At which pressure does the volume per atom of CoCuAu (P3m1) reach 13.24 Å³, within 0.04 Å³? We answer this with PBEsol calculations in VASP. For this question, the workflow performs runs at 0, 2.5, 5, 7.5 and 10 GPa and at no intermediate setting.

At 2.5 GPa, the first calculation yields 13.14 Å³.

Because pressure lowers the volume per atom, a result that is too low points to 0 GPa as the next setting. That run gives 13.32 Å³.

Between 0 GPa and 2.5 GPa there is no further setting, and the target of 13.24 Å³ sits between their results. Neither is within the tolerance. The search reports 0 GPa as the closest, at 13.32 Å³, and estimates by a straight line that the target lies near 1.1 GPa.